Which of 10 point defects in crystals that contain calcium has a substitution energy of 2.126 eV, to within 0.100 eV? The substitution energy is obtained candidate by candidate from PBEsol calculations in VASP. Each candidate's change in volume per atom has been determined in earlier calculations. The values are as follows.

```
candidate  crystal structure                      defect  change in volume (%)
Ca4BiAs                 I4mm   P-doped, cell of 30 atoms                -0.559
Ca3AsCl3               Pm-3m   S-doped, cell of 28 atoms                -0.102
CaCuSb              P6_3/mmc  Se-doped, cell of 24 atoms                -1.565
Ca3GeO                 Pm-3m   S-doped, cell of 40 atoms                 4.341
CaCdC2O6                 R-3  Ga-doped, cell of 40 atoms                 3.018
CaSi                    Cmcm  Ge-doped, cell of 32 atoms                 0.251
CaCuH3      cubic perovskite  Co-doped, cell of 40 atoms                -1.093
CaMg3                  Fm-3m  Cd-doped, cell of 32 atoms                -1.040
CaH2CClO3               C2/m  Sc-doped, cell of 32 atoms                -3.594
CaPbS2                  R-3m  As-doped, cell of 28 atoms                 0.386
```

For point defects in crystals that contain calcium, previous results show a higher substitution energy in most cases where the change in volume per atom is larger. This relation directs the search.

1. The search begins with Se-doped CaCuSb, whose substitution energy comes out as -0.210 eV.
2. The value lies below the target. The search therefore moves to Ga-doped CaCdC2O6, with a larger change in volume per atom of 3.018 %, and obtains 2.826 eV.
3. A result above the target calls for a crystal with a smaller change in volume per atom. The next candidate, As-doped CaPbS2 (0.386 %), gives 2.510 eV.
4. The value lies above the target. The search therefore moves to S-doped Ca3AsCl3, with a smaller change in volume per atom of -0.102 %, and obtains 2.106 eV.

With its result inside the tolerance, this crystal is the one sought, and no further candidates are examined.